I want to find the pressure at which CoNiSiGe (Pmmm) has a density of 8.00 g/cm³, within 0.02 g/cm³. For this I use MACE-MPA-0 in MACE. For this question I work with the settings 0, 3, 6, 9 and 12 GPa only, because those are the ones at which a run can be done.

Starting at 12 GPa, I find 8.22 g/cm³.

The current result is too high. I use the fact that pressure raises the density, so 6 GPa is the natural next step. It gives 8.01 g/cm³.

That is within the tolerance, so I stop here.